A target strain normal to the plane of 0.7 % for In2TeS (Fmmm), within 0.1 %, is approached by varying the biaxial strain in the (001) plane, with each run computed using r2SCAN in VASP 6.6.1. The accessible settings were limited to -1, -0.5, +0.5 and +1 %, and no intermediate values were considered.

The search is started at +0.5 %, where -0.3 % is obtained. -0.5 % was tried next, because the value so far was too low and a crystal that is stretched in a plane usually gets thinner across it. It gave 0.4 %. Linear estimation based on the last two runs gives a setting of about -0.93 %. The run at -1 %, the closest available, results in 0.7 %. The tolerance is therefore satisfied, and the search was completed after three runs.